At which biaxial strain in the (0001) plane does the minimum direct gap of Si3Ge (P3m1) come to 1.64 eV, within 0.02 eV? Calculations with HSE06@PBE in GPAW 26.7.0 are used to answer this. The crystal structures were relaxed with r2SCAN before these calculations. No runs can be made at settings other than -3, -2, -1 and 0 %.

Starting at −1 %, the result is 1.49 eV. Since the result is too low and the direction of change is unknown from one point, a run at −3 % is added. It yields 1.74 eV. The last two runs define a straight line that meets the target at about −2.2 %. Running at the nearest available setting, −2 %, gives 1.64 eV. The value falls inside the tolerance, which ends the search.